The question here is which of 10 crystals that contain zinc has an effective hole mass of 0.735 mₑ to within 0.020 mₑ. We calculate the effective hole mass candidate by candidate with PBE, using GPAW 26.7.0.

We start from the band gap values of the candidates, which earlier calculations have already provided.

```
candidate	structure	band gap (eV)
Mg3ZnGe4O12	C2	2.3
ZnAl2S4	spinel	2.5
Li2ZnCdP2	R3m	0.9
ZnCd3Se4	P3m1	0.6
Li4Zn4AsP3	P-43m	1.1
Zn5SnS6	P3m1	0.5
Zn6Te3SeS2	P31m	0.3
ZnCdHg2S4	P-42m	0.4
CaZn3O4	Amm2	1.2
Zn3CdTe4	P3m1	0.8
```

Among crystals that contain zinc, a larger band gap has mostly gone together with a larger effective hole mass in earlier results. This trend guides which candidate we try next.

The search starts with Li2ZnCdP2, which gives 0.193 mₑ. This is too low, so we turn to a crystal with a larger band gap: Li4Zn4AsP3, whose band gap is 1.1 eV. It gives 0.194 mₑ. Being below the target, this calls for a candidate with a larger band gap. Mg3ZnGe4O12, at 2.3 eV, gives 2.075 mₑ. Following a straight line through the previous two results, the target lies at a band gap of about 1.4 eV. We therefore take CaZn3O4, whose band gap of 1.2 eV is closest among the rest, and obtain 0.732 mₑ. This is close enough to 0.735 mₑ to satisfy the tolerance, and we take this crystal as the result.